## Crystals of space group Pmmm that contain platinum: selection by Young's modulus

Task: find which of 13 crystals of space group Pmmm that contain platinum has a Young's modulus of 200.36 GPa, within 7.00 GPa. The Young's modulus is calculated for one candidate at a time with PET-OMat-S in UPET 0.3.1. The candidates and their volumes per atom, as obtained in earlier calculations, are listed here.

| candidate | volume per atom (Å³) |
|---|---|
| NiPdPtRu | 13.92 |
| CoAgPdPt | 15.05 |
| Mn2FePt | 11.92 |
| Fe11NiPt4 | 12.94 |
| CrFePt2 | 13.38 |
| MnNi2Pt | 12.70 |
| MnFe3Ni2Pt2 | 12.82 |
| Fe3CoNi5Pt3 | 12.07 |
| Al8Ni6CuPt | 12.52 |
| CoNiPt2 | 13.37 |
| PdPt3 | 15.50 |
| AlNiAgPt | 14.33 |
| MnCoNi2Pd2Pt2 | 13.64 |

The choice of candidates follows a trend seen earlier for crystals of space group Pmmm that contain platinum. Where the volume per atom is larger, the Young's modulus is mostly lower.

1. Run 1: CrFePt2, 298.69 GPa.
2. Since the result is above target, CoAgPdPt is chosen for its larger volume per atom of 15.05 Å³. It gives 146.43 GPa.
3. Fitting a straight line to the last two results gives a volume per atom near 14.46 Å³. AlNiAgPt, with 14.33 Å³, is closest among those left and returns 164.27 GPa.
4. Below target. The next candidate, MnCoNi2Pd2Pt2, has a smaller volume per atom of 13.64 Å³ and returns 205.26 GPa.

This crystal meets the target, and no further candidates need to be checked.